Density of LiVGaS4 (Imma) as a function of biaxial strain in the (100) plane

The biaxial strain in the (100) plane is varied until the calculated density of LiVGaS4 (Imma) comes within 0.01 g/cm³ of 3.20 g/cm³. All runs use SevenNet-l3i5 in SevenNet. Calculations can be carried out only at the following settings: 0, +1, +2 and +3 %.

The search begins at 0 %, where the result is 3.24 g/cm³.
At this stage the result was too high. It is known that stretching a crystal usually lowers its density. Accordingly, the search moved to +2 %, where the calculated value was 3.17 g/cm³.
A linear estimate from the last two runs places the target near +1.1 %. The closest available setting is +1 %, which gives 3.20 g/cm³.
This satisfies the tolerance. In total the search comprised three runs.